This section records a search among 15 crystals of four elements for one with a formation energy of −2.38 eV/atom, with a tolerance of 0.10 eV/atom. Candidates are calculated one after another with PBE using VASP 6.6.1. Earlier calculations provide the volume per atom of every candidate, as listed in the following table.

| candidate | volume per atom (Å³) |
|---|---|
| WMoSi2Ge2 (Cm) | 14.52 |
| MgGeSbP (R3m) | 27.52 |
| ZrNbSi2O8 (I-4m2) | 11.03 |
| LiMg6FeO8 (P4/mmm) | 9.45 |
| CoNiSi2Sb2 (R3m) | 17.29 |
| AlInCo2Cu2 (P3m1) | 14.03 |
| ZnAg2PbS4 (I-42m) | 24.36 |
| Al2In3BiAs4 (R3m) | 28.91 |
| AlNiPdBi (Pmn2_1) | 17.52 |
| Sr2Co4Sb3As (Amm2) | 20.61 |
| K2TiWO6 (R3m) | 12.72 |
| AlGa2In3P6 (Pm) | 23.50 |
| Ga2In2Sb3As (Pmm2) | 31.50 |
| CdHgAsCl (P3m1) | 31.70 |
| BaZrAl2O6 (R32) | 11.21 |

The choice is guided by earlier results for crystals of four elements: within that group, those with a larger volume per atom mostly show a higher formation energy.

Beginning with WMoSi2Ge2, the result is −0.20 eV/atom. This is too high, so the next candidate has a smaller volume per atom: LiMg6FeO8, with 9.45 Å³. It gives −2.41 eV/atom. This is the crystal sought, as its value is close enough to −2.38 eV/atom.